### Finding the pressure that gives GaAlAs2 (P3m1) a target mean nearest-neighbour distance

At which pressure does the mean nearest-neighbour distance of GaAlAs2 (P3m1) reach 2.4188 Å, within 0.0040 Å? Answered by PBEsol+D3(BJ) calculations in VASP. Choice of setting is restricted to 0, 2, 4 and 8 GPa.

At 0 GPa the result is 2.4299 Å.
So far the value is too high. It is known that pressure usually brings the atoms closer together, so the next run uses 4 GPa and gives 2.3921 Å.
A straight line through the last two runs reaches the target near 1.2 GPa. The nearest available setting is 2 GPa, which gives 2.4100 Å.
Between 0 GPa and 2 GPa the result crosses the target of 2.4188 Å, but both miss the tolerance, and there is no setting between them. Best result: 2.4100 Å, for 2 GPa. A straight line between the two reaches the target near 1.1 GPa.